For MgSiO3 (R3c), the strain along [1-100] under uniaxial stress is sought at which the band gap equals 5.497 eV to within 0.006 eV. The runs were made in GPAW 26.7.0 with PBEsol. The choice of setting is confined to -2.4, -1.6, -0.8 and 0 %, as runs cannot be performed anywhere else.

A first run was made at 0 %, giving 5.452 eV.

The first run was made at an end of the available range, and the value obtained was too low. Only settings on one side therefore remain, and -1.6 % is used next. A value of 5.541 eV is obtained.

The linear estimate based on the last two runs is about -0.81 %. Since -0.8 % is the nearest available setting, it was chosen, giving 5.501 eV.

The tolerance is met, so the search is ended here.